The mean nearest-neighbour distance of Ba2SrHf3O9 (P4/mmm) should come to 2.224 Å, within 0.001 Å. Runs with r2SCAN in VASP search for the pressure that gives it. The only available settings are 0, 1.5, 3, 4.5 and 6 GPa.

First run at 0 GPa: 2.236 Å. Because pressure usually brings the atoms closer together, a value that is too high points to 1.5 GPa as the next setting. It gives 2.230 Å. The linear estimate from the last two runs is about 3.0 GPa, so the next run is at 3 GPa, the nearest setting: 2.224 Å. The result is within tolerance, which ends the search after three runs.